## Selecting a crystal by formation energy from crystals of four elements

The goal is a formation energy of -0.9941 eV/atom, with a tolerance of 0.1000 eV/atom. We go through 14 crystals of four elements one at a time and calculate the formation energy with LDA in VASP 6.6.1.

Earlier calculations provide the following values of the volume per atom for the candidates.

| candidate | structure | volume per atom (Å³) |
|---|---|---|
| In2SiGeO7 | Cm | 12.1 |
| Sr2HfTiO6 | Amm2 | 12.6 |
| LuAlGa2S6 | R3 | 18.6 |
| VCdBiO6 | P-1 | 12.9 |
| Cd4TeSe2S | Pm | 27.8 |
| NaLaTi2O6 | P4/mmm | 11.3 |
| Mg4SnTe2S3 | I4mm | 21.7 |
| LiLaSb2O7 | I-4m2 | 13.2 |
| HfTaVN3 | P3m1 | 9.9 |
| B3SbAsP | Imm2 | 14.0 |
| SnPbTeS | P4/mmm | 28.1 |
| Mn4CoIr3Si4 | Pm | 12.6 |
| Hf2TiMoO8 | Pmm2 | 10.0 |
| La2AlGaSe6 | C2/m | 23.4 |

For crystals of four elements, earlier results indicate that the volume per atom and the formation energy mostly rise together. The search therefore picks candidates by their volume per atom. A calculation on LuAlGa2S6 opens the search and returns -1.1293 eV/atom. The result lies below the target. We move to a larger volume per atom and take Mg4SnTe2S3 (21.7 Å³), which yields -1.0122 eV/atom. With this result, the crystal matches the target, and the search finishes.